### Among crystals that contain silicon, one with the right minimum direct gap

The search covers 15 crystals that contain silicon, looking for one with a minimum direct gap of 0.548 eV, within 0.100 eV. Each candidate is calculated separately with PBEsol in VASP.

The mean atomic mass of every candidate is already known and listed below.

| candidate | mean atomic mass (u) |
|---|---|
| Si2Ge3SnN8 (Pm) | 36.1 |
| ZrSiO4 (P6_3mc) | 30.6 |
| K2La2SiC3O12 (Pm) | 30.6 |
| ZrHf2Si2GeN8 (C2) | 49.2 |
| InSi2SbO8 (I-4m2) | 35.1 |
| HfSi2N4 (P2_1/m) | 41.5 |
| Si9Sn (I-4) | 37.1 |
| Si2Sn (I-4m2) | 58.3 |
| ZrSiPb2O6 (P4mm) | 63.0 |
| SiSeS (P1) | 46.4 |
| SiC3 (Imm2) | 16.0 |
| YNbSi2O8 (I-4) | 30.5 |
| ZrHfSi2Se8 (C222) | 79.8 |
| Zn2SiO4 (Cmmm) | 31.8 |
| SiGe (P-3m1) | 50.4 |

A pattern from earlier results for crystals that contain silicon helps here: those whose mean atomic mass is higher mostly have a minimum direct gap that is smaller.

1. The first candidate is InSi2SbO8, with a minimum direct gap of 1.198 eV.
2. That is too high, so the next candidate should have a higher mean atomic mass: HfSi2N4, at 41.5 u. It gives 2.242 eV.
3. With HfSi2N4, the result drifts away from the target instead of toward it, so factors besides mean atomic mass play a part. The search moves on. Since the result is too high, the search turns to Si2Sn, whose mean atomic mass is higher at 58.3 u. Its result is 0.246 eV.
4. If the last two results are joined by a straight line, the target falls at a mean atomic mass of roughly 55.8 u. Of the remaining crystals, SiGe (50.4 u) is nearest, and it yields 0.611 eV.

The value lies within the tolerance, which makes this crystal the answer to the search.